The task is to find which of 9 crystals of space group Cmmm has a density of states near the Fermi level of 0.48 states/eV per atom, within 0.02 states/eV per atom. The density of states near the Fermi level is calculated one candidate at a time with r2SCAN+SOC in VASP. The structures were not relaxed with the same method. That step had been done with r2SCAN beforehand.

The mean atomic mass of every candidate was known beforehand. Here it is:

| candidate | mean atomic mass (u) |
|---|---|
| SrCo2O3 | 42.25 |
| NbMo3 | 95.19 |
| SrCu2O3 | 43.78 |
| Ta3Nb | 158.94 |
| NbW3 | 161.11 |
| WMo3 | 117.92 |
| VIrO4 | 51.19 |
| IrRuO4 | 59.55 |
| NbRe3 | 162.88 |

A helpful pattern from earlier work on crystals of space group Cmmm is that those with a higher mean atomic mass mostly have a higher density of states near the Fermi level. We can use that to decide which candidate to try. The search begins with SrCu2O3. Its density of states near the Fermi level is 0.31 states/eV per atom. Since the value falls short, the next candidate is IrRuO4, whose mean atomic mass of 59.55 u is higher. The result is 0.45 states/eV per atom. The result is below the target. I therefore moved to a crystal with a higher mean atomic mass, namely NbMo3 (95.19 u), which gives 0.47 states/eV per atom. This is close enough to the target of 0.48 states/eV per atom, so the search ends here, after three runs.